This part asks at which biaxial strain in the (001) plane the strain normal to the plane of SiSn (Pmma) comes to 1.24 %, with a tolerance of 0.10 %. To answer this, calculations were run with PBE in the unnamed plane-wave code. It should be kept in mind that runs are possible only at -1.5, -0.75, +0.75 and +1.5 %.

At -0.75 %, the first calculation gives 0.62 %.

The current result is too low. From physics it is known that a crystal that is stretched in a plane usually gets thinner across it. Following this, the next run used -1.5 % and gave 1.26 %.

With this value inside the tolerance, the search is finished.

If the runs are interpolated, the setting for exactly 1.24 % comes out as about -1.477 %.